I look among 8 crystals of space group P3m1 for one with an elastic constant C11 of 58.64 GPa, within 10.00 GPa. Each candidate is calculated separately with SevenNet-0+D3(BJ) in SevenNet.

Earlier calculations give the mean nearest-neighbour distance for each candidate, as listed here.

| candidate | mean nearest-neighbour distance (Å) |
|---|---|
| YScGaN3 | 2.24 |
| CdHgTeS | 2.62 |
| AlGa3In2N6 | 1.96 |
| Bi2TeSe | 3.02 |
| YSc3Al4In4N12 | 2.17 |
| YScInN3 | 2.31 |
| YScAlN3 | 2.21 |
| GaAlN2 | 1.91 |

For crystals of space group P3m1, a larger mean nearest-neighbour distance has mostly gone with a lower elastic constant C11 in earlier results, and this guides my choice. I start with YScAlN3. The calculation gives 320.50 GPa. The result is above the target. I therefore choose Bi2TeSe, with a larger mean nearest-neighbour distance of 3.02 Å, and get 65.35 GPa. The result for Bi2TeSe is 65.35 GPa, which meets the target. I stop here after two runs.